## Biaxial strain in the (10-10) plane required for a target band gap in InAgO2 (R-3m)

This search determines the biaxial strain in the (10-10) plane that gives InAgO2 (R-3m) a band gap of 0.335 eV within 0.010 eV. Each run is a PBEsol calculation in the unnamed plane-wave code. Results can be obtained for -3.6, -2.4, -1.2 and 0 %, and for no setting in between or beyond.

Starting at 0 %, the result is 0.258 eV. Starting from an extreme setting gave a value that is too low. That leaves settings on one side only, and the next run, with -1.2 %, gives 0.312 eV. The change was in the right direction but too small. A run further on, at -2.4 %, gives 0.364 eV. The results for -2.4 % and -1.2 % enclose 0.335 eV, yet both fall outside the tolerance, and these two settings are neighbours. The best available result is therefore 0.312 eV, from -1.2 %. On a straight line between the two, the target is reached at about -1.7 %.